The question addressed here is which of 12 crystals that contain yttrium has a density of states at the Fermi level of 0.09 states/eV per atom, within 0.02 states/eV per atom. The density of states at the Fermi level is calculated for one candidate at a time with PBEsol in the unnamed code.

For each candidate the mean nearest-neighbour distance is known from prior calculations, as set out below.

| candidate | structure | mean nearest-neighbour distance (Å) |
|---|---|---|
| YCu5 | P6/mmm | 2.53 |
| YAl2Si2 | P-3m1 | 2.58 |
| YHfC2 | R-3m | 2.36 |
| Y2MnCoPb2 | P-4m2 | 2.82 |
| YTaC2 | R-3m | 2.29 |
| YTi2Si2 | P-3m1 | 2.61 |
| YNbC2 | R-3m | 2.30 |
| Y2TiCoO6 | Fm-3m | 2.03 |
| LaYPt4Si4 | P4mm | 2.58 |
| CsYGa4H4 | P2/m | 1.88 |
| SmYO2F2 | R3m | 2.31 |
| LaYPt4Ge4 | P4mm | 2.63 |

Prior results for crystals that contain yttrium suggest that the density of states at the Fermi level is mostly higher where the mean nearest-neighbour distance is larger, and the search makes use of this relation.

1. The first calculation concerns YAl2Si2 and yields a density of states at the Fermi level of 0.32 states/eV per atom.
2. The value lies above the target. The next candidate is therefore YCu5, with a smaller mean nearest-neighbour distance of 2.53 Å, and its calculation yields 0.55 states/eV per atom.
3. The calculation for YCu5 departs from the target rather than approaching it. This indicates that other factors besides the mean nearest-neighbour distance play a part. The search goes on. As the result is too high, YTaC2 is chosen next, its mean nearest-neighbour distance of 2.29 Å being smaller. It produces 0.17 states/eV per atom.
4. Since the value exceeds the target, the search turns to a crystal with a smaller mean nearest-neighbour distance, namely Y2TiCoO6 (2.03 Å). The result is 0.25 states/eV per atom.
5. For Y2TiCoO6, the result moved away from the target in spite of the rule of thumb. Evidently the mean nearest-neighbour distance is not all that matters, and further candidates are considered. As the result is too high, CsYGa4H4 is chosen next, its mean nearest-neighbour distance of 1.88 Å being smaller. It produces 0.09 states/eV per atom.

The target is reached with CsYGa4H4, at 0.09 states/eV per atom, after five runs in total.